This search varies the biaxial strain in the (001) plane for Pt8Si5Ge3 (Pm). The target is a volume per atom of 16.06 Å³, give or take 0.01 Å³. The calculations use PBE in Quantum ESPRESSO 7.5. Calculations can be done for -1, -0.5, 0, +0.5 and +1 % and for no other setting.

The search begins with a run at 0 %, which gives 15.91 Å³. So far the result is too low. Since stretching a crystal usually gives it more volume, the next run uses +1 %. The result is 16.06 Å³. This falls within the tolerance of the target value, 16.06 Å³. The search ends after two runs.